## Mean nearest-neighbour distance of Si5GeN8 (Cc) as a function of biaxial strain in the (001) plane

At what biaxial strain in the (001) plane does the mean nearest-neighbour distance of Si5GeN8 (Cc) come to 1.747 Å, to within 0.001 Å? I looked for it with r2SCAN, run in VASP. At the moment the only settings I can compute are -1, 0, +1 and +2 %.

The first run, at 0 %, gives 1.734 Å. The current value is too low. The relevant fact here is that stretching a crystal usually moves its atoms apart. Following it, the next setting is +1 %. That run gives 1.741 Å.

From the last two runs, a linear estimate gives about +1.9 %. The closest available choice is +2 %. The result there is 1.747 Å. That is within the tolerance, so the search stops here.